It is to be determined which of 11 crystals of three elements reaches a Debye temperature of 280.89 K, with a tolerance of 10.00 K. The calculations are run one candidate at a time in UPET, with PET-OMAD-S. Already available for all candidates is the mean atomic mass, as listed below.

```
candidate	structure	mean atomic mass (u)
Zn6Se5S	Cm	68
BaMgAl3	I-4m2	49
In2IBr	Cm	109
Al2GaN3	I-4m2	28
InAgS2	I-42d	72
Sc4SeS3	Pm-3m	44
Si3Ge3Sn2	Pm	67
RbLaSe2	R-3m	96
AlGaBi2	P4/mmm	129
ReTeS	F-43m	115
Zn3CdO4	Pm-3m	47
```

Among crystals of three elements, a higher mean atomic mass has mostly been found together with a lower Debye temperature in earlier results. The choice of the next candidate was guided by this. The search is started with RbLaSe2. Its Debye temperature is found to be 195.87 K. With the result below the target, InAgS2 is calculated next, as its mean atomic mass of 72 u is lower. This yields 205.18 K. The result is below the target. Si3Ge3Sn2, whose mean atomic mass is lower (67 u), is calculated next, and 300.80 K is obtained. The result is above the target. Zn6Se5S, whose mean atomic mass is higher (68 u), is calculated next, and 281.00 K is obtained. This crystal is therefore the one that was sought, and the search ends after four runs.